# Determination of the biaxial strain in the (010) plane at which Si3GeO8 (Immm) attains a target maximum zone-centre phonon frequency without LO shift

For Si3GeO8 (Immm), the biaxial strain in the (010) plane giving a maximum zone-centre phonon frequency without LO shift of 829 cm⁻¹, with a tolerance of 4 cm⁻¹, was searched for. The calculations were carried out at the PET-OMat-S level using UPET. Calculations can be performed only at the following settings: -1.5, 0, +1.5 and +3 %.

A first calculation was made at 0 %, yielding 877 cm⁻¹. The first value lies above the target. To establish which way to proceed, a second run was carried out at +3 %. The result was 828 cm⁻¹. The tolerance is met, and the search is concluded with two runs in total.